I looked for the pressure at which the Poisson's ratio of LiGa2Ir (Heusler) hits 0.396 (tolerance 0.001), using PET-OMAD-S in UPET. Runs are only available at 0, 3, 6, 9 and 12 GPa.

First run at 6 GPa, result 0.391. That is too low, and one run doesn't tell which way to go, so I tried 3 GPa: 0.385. The last two runs, joined by a straight line, put the target near 8.5 GPa. The closest available, 9 GPa, gives 0.396. That meets the target of 0.396 within the tolerance, so no further runs are needed.